Tuning the mean nearest-neighbour distance of CoPtO2 (R-3m) by biaxial strain in the (0001) plane

Target: a mean nearest-neighbour distance of 1.9307 Å for CoPtO2 (R-3m), within 0.0005 Å. The setting varied is biaxial strain in the (0001) plane, and the mean nearest-neighbour distance is calculated with PBE using VASP. Runs are available only at -2.25, -1.5, -0.75 and 0 %.

First, at 0 %: 1.9380 Å.

The value so far is too high. Since stretching a crystal usually moves its atoms apart, the next run moves to -0.75 %, which gives 1.9341 Å.

From the last two points, a linear estimate places the target at about -1.40 %. The run at -1.5 %, the closest setting, returns 1.9305 Å.

With 1.9305 Å at -1.5 %, the target is reached in three runs.